For FeNi (P4/mmm), which pressure gives a density of 9.184 g/cm³, to within 0.020 g/cm³? Calculations with PBEsol, run in VASP 6.6.1, will tell us. Calculations are possible at 0, 2, 4 and 8 GPa, but not at any setting in between.

The first calculation is made at 0 GPa and gives 8.852 g/cm³. At this stage the value is too low. We know that pressure raises the density, so we move to 4 GPa and obtain 9.018 g/cm³.

A straight line through the last two runs reaches the target at about 8.0 GPa. The nearest available setting is 8 GPa, which gives 9.172 g/cm³. This result is close enough to the target, so no further runs are needed.